Strain along [100] under uniaxial stress as a control parameter for the density of GeSn3O8 (C2/m)

For GeSn3O8 (C2/m), the strain along [100] under uniaxial stress is sought at which the density comes to 6.935 g/cm³, with a tolerance of 0.005 g/cm³. Each run is a rigid-ion Morse calculation in LAMMPS. Calculations are available only at -4.5, -3, -1.5 and 0 %.

The initial run is made at -1.5 % and gives 6.865 g/cm³. It is known that stretching a crystal usually lowers its density. Given a result that is too low, the search continued with -4.5 %, which gave 6.938 g/cm³.

This meets the target 6.935 g/cm³ within the tolerance, and no further run is needed. The runs, interpolated, suggest that exactly 6.935 g/cm³ corresponds to about -4.38 %.